# A search of films with (100) faces that contain tungsten for a target surface energy

In this example we ask which of 9 films with (100) faces that contain tungsten has a surface energy of 3.827 J/m², within 0.080 J/m². The surface energy is calculated for one candidate at a time, using PBEsol in VASP 6.6.1.

For each candidate, the mean nearest-neighbour distance is known from earlier calculations and is shown below.

\begin{tabular}{lrrr}
\hline
candidate & crystal structure & film & mean nearest-neighbour distance (Å) \\
\hline
TaWMo(100) & Fmm2 & 6.4 Å & 2.588 \\
TaW(100) & Cmmm & 11.2 Å & 2.696 \\
VWN2(100) & Imm2 & 8.4 Å & 2.045 \\
W2Mo3(100) & C2/m & 7.0 Å & 2.609 \\
TaWN2(100) & Imm2 & 5.8 Å & 2.090 \\
TiW4(100) & C2/m & 12.8 Å & 2.616 \\
WP2(100) & C2/m & 14.8 Å & 2.397 \\
HfWO4(100) & Cmmm & 6.8 Å & 1.942 \\
Ta2W(100) & Fmmm & 4.8 Å & 2.627 \\
\hline
\end{tabular}

Among films with (100) faces that contain tungsten, a larger mean nearest-neighbour distance has mostly gone together with a higher surface energy in earlier results. This helps us decide which candidate to try next.

1. A first calculation is made for W2Mo3(100). The result is 3.615 J/m².
2. Because this is too low, the next run is for TaW(100), a crystal with a larger mean nearest-neighbour distance (2.696 Å). It yields 3.788 J/m².

This crystal therefore meets the target of 3.827 J/m², and the search is complete. It took two runs.